AlN (wurtzite): dependence of the minimum direct gap on thickness of a film with (10-10) faces

Calculations with LDA in VASP were used to find the thickness of a film with (10-10) faces that brings the minimum direct gap of AlN (wurtzite) to 2.946 eV within 0.010 eV. The computed settings are restricted to 5.4, 10.7, 16.1 and 21.4 Å.

The first run, at 10.7 Å, gives 2.791 eV.

Too low. With only one run, the direction is unknown, so 21.4 Å was tried next. The result is 2.949 eV. The deviation from the target of 2.946 eV is within the tolerance, and the search ends after two runs.